For Zn2Cd5Se6S (R3m), the density is to be brought to 5.405 g/cm³, within 0.010 g/cm³, by varying the biaxial strain in the (10-10) plane. Calculations with PBEsol in the unnamed plane-wave code supply the values. Runs can be performed at 0, +1.5, +3 and +4.5 % and at no other settings.

A first calculation at 0 % yields 5.485 g/cm³.

The current result is too high, and stretching a crystal usually lowers its density. This points to +1.5 % as the next setting. The run there gives 5.409 g/cm³.

The target was 5.405 g/cm³. This result is within the tolerance, so no further run is needed.